Screening antimony-doped crystals for a target substitution energy

Search among 11 antimony-doped crystals for a substitution energy of 5.437 eV (tolerance 0.200 eV). Each candidate run separately, PBE+D3(BJ) in the unnamed plane-wave code. From earlier calculations, change in volume per atom is already available for each candidate:

```
candidate     crystal structure                                                                defect  change in volume (%)
Ga3In3Te4Se2                 Cm                                            Sb-doped, cell of 36 atoms                 -1.25
Sn4Se3S5                     Cm                                            Sb-doped, cell of 24 atoms                  0.60
GaInTeSe                     Cm                                            Sb-doped, cell of 32 atoms                 -1.00
WS2                    P6_3/mmc  Sb-doped, +2.4% biaxial strain in the (0001) plane, cell of 24 atoms                  1.39
Mo2TeSe3                   P3m1  Sb-doped, −1.5% biaxial strain in the (0001) plane, cell of 24 atoms                  0.48
VWS4                      P-6m2                                            Sb-doped, cell of 24 atoms                  4.19
WSeS                       P3m1                                            Sb-doped, cell of 36 atoms                  0.75
Ti3Te2Se4                 P-3m1                                            Sb-doped, cell of 36 atoms                 -0.72
W3MoTe8                      Pm                                            Sb-doped, cell of 24 atoms                 -1.10
Ti4Te3Se3S2                P3m1                                            Sb-doped, cell of 36 atoms                 -1.04
W2Mo2SeS7                    Cm                                            Sb-doped, cell of 24 atoms                  4.16
```

Among antimony-doped crystals, those with a larger change in volume per atom have mostly had a higher substitution energy in earlier results, so the search uses change in volume per atom as a guide. Began with Sb-doped Mo2TeSe3, which gives 1.790 eV. Below target, so larger change in volume per atom next: Sb-doped VWS4, change in volume per atom 4.19 %, gives 5.426 eV. Accepted as the crystal looked for. Total: two runs.